The aim is to find the pressure at which Sr2NiIrO6 (I4/m) attains a lattice parameter a of 5.416 Å, to within 0.007 Å. Calculations with PBE in VASP provide the answer. We restrict the runs to 0, 4, 8 and 12 GPa, and no intermediate settings are computed.

We begin at 0 GPa and obtain 5.561 Å. The search now has a value that is too high. Because pressure usually shortens the lattice parameters, it turns to 4 GPa, and this run produces 5.507 Å. The two most recent runs define a straight line that meets the target at about 10.7 GPa. The run at 12 GPa, the nearest available setting, gives 5.413 Å. The value now falls within the tolerance, which ends the search after three runs.